The search covers 9 crystals that contain magnesium. The target is a band gap of 2.09 eV with a tolerance of 0.10 eV, and each candidate is calculated singly with PBEsol in SIESTA. The crystal structures were relaxed beforehand with PBE.

The candidates and their known mean atomic masses are listed below.

```json
[
  {"candidate": "CaMgH4 (P2_1/m)", "mean atomic mass (u)": 11.4},
  {"candidate": "MgInNi2 (Heusler)", "mean atomic mass (u)": 64.1},
  {"candidate": "Mg3ZnSeS3 (Amm2)", "mean atomic mass (u)": 39.2},
  {"candidate": "MgMnSe2 (R3m)", "mean atomic mass (u)": 59.3},
  {"candidate": "MgAu4Sn (F-43m)", "mean atomic mass (u)": 155.1},
  {"candidate": "K2MgGeO4 (F-43m)", "mean atomic mass (u)": 29.9},
  {"candidate": "MgGeP2 (I-42d)", "mean atomic mass (u)": 39.7},
  {"candidate": "CaMgNb2P4 (P4/mmm)", "mean atomic mass (u)": 46.8},
  {"candidate": "MgPtSb (half-Heusler)", "mean atomic mass (u)": 113.7}
]
```

Earlier results for crystals that contain magnesium show that the mean atomic mass and the band gap mostly move in opposite directions. This trend guides the choice of candidates.

The search starts with CaMgNb2P4, which gives 0.00 eV. Too low a value calls for a lower mean atomic mass. The candidate CaMgH4, with 11.4 u, is calculated next and gives 2.16 eV. This crystal is therefore the one sought, and the search ends.